For Cd2GeSnO6 (R3), we look for the biaxial strain in the (0001) plane at which the mean nearest-neighbour distance comes to 2.022 Å, allowing a deviation of 0.001 Å. Each run uses PBE in VASP 6.6.1. Calculations are available only at the following settings: -1, -0.5, 0, +0.5 and +1 %.

Starting at 0 %, the calculation yields 2.014 Å.

Recall that stretching a crystal usually moves its atoms apart. The value so far being too low, the next run takes +1 %, and the result is 2.023 Å.

With this result inside the tolerance, the search ends after two runs.

Between the runs, an interpolation puts exactly 2.022 Å at roughly +0.889 %.